This entry searches 16 yttrium-doped crystals that contain oxygen for a change in volume per atom of -1.9 % within 0.2 %, calculating one candidate at a time by PBEsol in the unnamed plane-wave code. From earlier calculations, the candidates have the distances to the site's neighbours shown here.

<table>
<tr><th>candidate</th><th>crystal structure</th><th>defect</th><th>mean distance to neighbours (Å)</th></tr>
<tr><td>SrTaNO2</td><td>C2/m</td><td>Y-doped, cell of 40 atoms</td><td>2.79</td></tr>
<tr><td>Sc2O3</td><td>C2/m</td><td>Y-doped, cell of 45 atoms</td><td>2.24</td></tr>
<tr><td>Sc6TeO12</td><td>R-3</td><td>Y-doped, cell of 38 atoms</td><td>2.24</td></tr>
<tr><td>IrO2</td><td>P4_2/mnm</td><td>Y-doped, cell of 24 atoms</td><td>2.14</td></tr>
<tr><td>Ba5Ta4O15</td><td>P-3m1</td><td>Y-doped, cell of 24 atoms</td><td>2.76</td></tr>
<tr><td>ZrHf3O8</td><td>P-42m</td><td>Y-doped, cell of 48 atoms</td><td>2.24</td></tr>
<tr><td>LaAlO3</td><td>R-3c</td><td>Y-doped, cell of 40 atoms</td><td>2.64</td></tr>
<tr><td>Gd2O3</td><td>Ia-3</td><td>Y-doped, cell of 40 atoms</td><td>2.28</td></tr>
<tr><td>SrSiO3</td><td>cubic perovskite</td><td>Y-doped, cell of 40 atoms</td><td>2.53</td></tr>
<tr><td>ScTaO4</td><td>P2/c</td><td>Y-doped, cell of 24 atoms</td><td>2.23</td></tr>
<tr><td>MgZnO2</td><td>Pmc2_1</td><td>Y-doped, cell of 32 atoms</td><td>2.14</td></tr>
<tr><td>LaCO</td><td>C2/m</td><td>Y-doped, cell of 24 atoms</td><td>2.30</td></tr>
<tr><td>TiSnPb2O6</td><td>P4mm</td><td>Y-doped, cell of 40 atoms</td><td>2.23</td></tr>
<tr><td>Mg2Zn3CdO6</td><td>Cm</td><td>Y-doped, cell of 36 atoms</td><td>2.13</td></tr>
<tr><td>Hf3N2O3</td><td>Cmcm</td><td>Y-doped, cell of 32 atoms</td><td>2.24</td></tr>
<tr><td>BaBiO3</td><td>C2/m</td><td>Y-doped, cell of 30 atoms</td><td>2.27</td></tr>
</table>

Among yttrium-doped crystals that contain oxygen, a larger distance to the site's neighbours has mostly gone with a smaller change in volume per atom in earlier results. I let this guide which candidate to try.

Y-doped MgZnO2 comes first and gives 3.5 %.

Since the result lies above the target, I choose a candidate with a larger distance to the site's neighbours. It is Y-doped Ba5Ta4O15 (2.76 Å), and the result is -2.0 %.

So this is the crystal the search was meant to find.